## AlBN2 (P-4m2): adjusting biaxial strain in the (001) plane to reach a wanted transverse speed of sound

The aim here is a transverse speed of sound of 7.07 km/s for AlBN2 (P-4m2), accurate to 0.01 km/s, and the setting to vary is the biaxial strain in the (001) plane. All runs use PBEsol in Quantum ESPRESSO. We should keep in mind that runs can only be made at the following settings: 0, +1.5, +3 and +4.5 %.

Starting at 0 %, we find 7.26 km/s. With the first run at one end of the range and its value too high, there is only one direction left to search. +3 % comes next and yields 7.19 km/s. The last step went the right way but not far enough, so we go on to +4.5 %. This gives 7.06 km/s. With this the target of 7.07 km/s is reached within the tolerance, and the search ends after three runs. If we interpolate between the runs, the value of exactly 7.07 km/s falls near +4.38 %.